The formation energy of crystals that contain cadmium and the search for a target value

Here 9 crystals that contain cadmium are screened for a formation energy of -2.53 eV/atom, within 0.10 eV/atom. The formation energy of each candidate is computed separately with MACE-MPA-0 in MACE. The table below lists the volume per atom for each candidate. The values come from earlier calculations.

| candidate | structure | volume per atom (Å³) |
|---|---|---|
| Sc4ZnCdO8 | R3m | 13.14 |
| La2MgCdAg4 | P4/mmm | 24.34 |
| CsNaCd8Bi6 | Pmmm | 33.03 |
| Mn3Al5CdCu3 | P4mm | 13.62 |
| Mg6CdO7 | R-3m | 10.19 |
| YCdAu2 | Heusler | 21.51 |
| Ti3Cd2Ni3Si | Amm2 | 14.91 |
| MgCd2PbO4 | Amm2 | 17.66 |
| Zn3CdSn2O8 | Imm2 | 12.74 |

Within crystals that contain cadmium, earlier results show a trend. Those whose volume per atom is larger mostly have a formation energy that is higher. This trend guides which candidate is taken next.

Zn3CdSn2O8 is calculated first. The result is -1.61 eV/atom. Since the result lies above the target, a crystal with a smaller volume per atom is taken next: Mg6CdO7, at 10.19 Å³, which gives -2.57 eV/atom. With this result, the target of -2.53 eV/atom is met within the tolerance. The crystal sought has thus been found.